## Finding a target mean nearest-neighbour distance among crystals that contain nitrogen

We now ask which of 10 crystals that contain nitrogen has a mean nearest-neighbour distance of 1.816 Å, within 0.020 Å. The mean nearest-neighbour distance is calculated with LDA in SIESTA, one candidate at a time.

Each candidate comes with a known mean atomic mass, listed here.

```
candidate,mean atomic mass (u)
TiMo3N4 (R-3m),49.0
In5Sb4N (R3m),107.5
HfW3Mo2N6 (C2/m),83.8
Nb2N (P-31m),66.6
B3AsN2 (C2/m),22.6
TiCrN2 (P4/mmm),32.0
YSc2N3 (C2/m),36.8
BeSiN2 (P-6m2),16.3
Ta2PdBr3N3 (Cm),83.3
AlN (R3m),20.5
```

Among crystals that contain nitrogen, a higher mean atomic mass has mostly gone together with a larger mean nearest-neighbour distance in earlier results. This helps us decide which candidate to try next. Our starting candidate is HfW3Mo2N6. Its mean nearest-neighbour distance turns out to be 2.155 Å. Since the value is too high, the next candidate should have a lower mean atomic mass. We take TiMo3N4, with 49.0 u, which gives 2.109 Å. We are above the target, and a crystal with a lower mean atomic mass comes next: AlN, at 20.5 u. Its result is 1.878 Å. The result is above the target. We therefore choose a candidate with a lower mean atomic mass, namely BeSiN2 at 16.3 u, and obtain 1.676 Å. At this point the search has found no crystal that fits. The wanted mean atomic mass should lie between 16.3 u and 20.5 u, as the results and the guiding rule indicate, and no candidate left to try lies in that range. Across four runs, the closest value was 1.878 Å, for AlN.